Using the biaxial strain in the (001) plane to reach a target minimum direct gap for GaP (zinc blende)

Suppose we need the minimum direct gap of GaP (zinc blende) to be 1.25 eV, to within 0.02 eV. At which biaxial strain in the (001) plane does that happen? Calculations with PBE+D3 in GPAW 26.7.0 can tell us. Keep in mind that runs can only be done at the following settings: 0, +0.8, +1.6 and +2.4 %.

The first calculation, at 0 %, gives 1.62 eV. Because we started at an extreme setting and the result was too high, there is only one direction left to go. Next comes +1.6 %, which gives 1.37 eV. Using a straight line through the two latest results, the estimate is about +2.37 %. The closest setting we can use is +2.4 %, and it yields 1.24 eV. This result is close enough to the target of 1.25 eV, and the search stops here after three runs.